## Strain along [001] under uniaxial stress needed for a given band gap in FeS2 (Pnnm)

For FeS2 (Pnnm), the aim is to locate the strain along [001] under uniaxial stress at which the band gap equals 2.22 eV within 0.01 eV. The runs below were done with HSE06 in VASP. The crystal structures used here had been relaxed beforehand with PBEsol. For this question the available runs cover -1.5, 0, +1.5 and +3 % only.

At 0 %, the starting point, the calculation yields 2.12 eV. That falls short of the target, but one run alone does not reveal the direction to take. A second run at +1.5 % yields 2.19 eV. The last step went the right way but not far enough, so the next run is at +3 %, further on, and gives 2.22 eV. With this the result falls inside the tolerance, so no further runs are needed.